A search of aluminium-doped crystals that contain germanium by maximum gap near the Fermi level

There are 9 aluminium-doped crystals that contain germanium to choose from. The target is a maximum gap near the Fermi level of 0.393 eV, with a tolerance of 0.050 eV. The candidates are calculated one after another with PBE in GPAW 26.7.0. For each candidate, the distance to the site's neighbours is already known from earlier work. The table shows these values.

```
candidate,crystal structure,defect,mean distance to neighbours (Å)
HfGeSn2O8,Immm,"Al-doped, cell of 24 atoms",1.982
GeSnC2,P3m1,"Al-doped, cell of 32 atoms",2.065
BaGeF6,R-3m,"Al-doped, +1.6% biaxial strain in the (0001) plane, cell of 32 atoms",1.833
SiGe,wurtzite,"Al-doped, cell of 36 atoms",2.471
GeSnO4,Cmmm,"Al-doped, cell of 24 atoms",1.954
Si4GeC5,I-4m2,"Al-doped, cell of 50 atoms",1.995
Si5Ge7,P3m1,"Al-doped, cell of 36 atoms",2.477
Si5Ge3,Cm,"Al-doped, cell of 32 atoms",2.451
Si7Ge3,Imm2,"Al-doped, cell of 30 atoms",2.445
```

The choice of candidate follows earlier results. For aluminium-doped crystals that contain germanium, the maximum gap near the Fermi level mostly falls as the distance to the site's neighbours rises.

First, Al-doped Si5Ge3 is calculated. The result is 0.530 eV. The value lies above the target. A crystal with a larger distance to the site's neighbours is therefore next. This is Al-doped Si5Ge7, at 2.477 Å. The result is 0.230 eV. The last result is below the target. So I looked for a smaller distance to the site's neighbours. Al-doped SiGe has a distance to the site's neighbours of 2.471 Å and gives 0.278 eV. After three runs, no matching crystal was found. The search rule and the earlier results set the expected distance to the site's neighbours between 2.451 Å and 2.471 Å. However, no untried candidate has a distance to the site's neighbours in this interval. The nearest result belongs to Al-doped SiGe, with a value of 0.278 eV.